This search looks for the biaxial strain in its plane that gives CaPb3I8 (single layer) a band gap of 3.378 eV, within 0.005 eV. All runs use HSE06@PBE in GPAW 26.7.0. The crystal structures had been relaxed with PBE before these calculations. Runs can only be done at the following settings: 0, +0.75, +1.5 and +3 %.

The first run, at 0 %, gives 3.421 eV. The first run already used the setting at one end of the range, and the result came out too high. That leaves only the settings on one side, so the next run uses +1.5 %, which gives 3.375 eV. The target of 3.378 eV is met within the tolerance, and the search ends here.